# Volume per atom of PtSe2 (CdI2 type) as a function of pressure

For PtSe2 (CdI2 type), which pressure gives a volume per atom of 19.47 Å³? Within 0.03 Å³ is close enough. Calculations with PBE+D3(BJ) in VASP will tell. Only a fixed set of settings is allowed: 0, 0.5, 1 and 2 GPa.

Run one, at 0 GPa, returns 19.78 Å³. The current value is too high. It is known that pressure lowers the volume per atom. This points towards 1 GPa, which gives 19.47 Å³. The result falls within the tolerance. No further runs are needed.